This brief records a search among 12 crystals that contain nitrogen for a density of 10.599 g/cm³ (tolerance 0.300 g/cm³). Each candidate is calculated in turn with Quantum ESPRESSO at the PBEsol level.

The table below gives the known mean atomic mass for every candidate.

```
candidate        mean atomic mass (u)
ZrHf4N5 (R-3m)                     88
Ga3PN2 (P-1)                       45
ScGaIn2N4 (R3m)                    50
AlGa3SbPN2 (Cm)                    52
NbCrN2 (Pmm2)                      43
Y2GaBN4 (Pm)                       39
Mg3PN (Pm-3m)                      24
ZrHf3C2N2 (Pm)                     85
Ta6CN2 (P312)                     125
ZrHfN2 (P-3m1)                     74
CaScAgN2 (R3m)                     44
InB2PN2 (P3m1)                     33
```

Among crystals that contain nitrogen, a higher mean atomic mass has in earlier results mostly gone together with a higher density. The search makes use of this tendency.

The first result, for NbCrN2, is 7.735 g/cm³.

The result is too low, so a crystal with a higher mean atomic mass is taken next: AlGa3SbPN2, with a mean atomic mass of 52 u. It gives 5.026 g/cm³.

The result for AlGa3SbPN2 moved away from the target, contrary to the rule of thumb, so mean atomic mass is not all that matters. The search continues. Being too low, the last result points to a higher mean atomic mass. ZrHf4N5, with 88 u, is calculated next and gives 12.689 g/cm³.

A straight line through the last two results puts the target at a mean atomic mass of about 78 u. Of the remaining candidates, ZrHfN2 comes closest (74 u), and it gives 10.674 g/cm³.

Since the value is sufficiently close to the target of 10.599 g/cm³, this is the crystal that was being looked for. The search required four runs.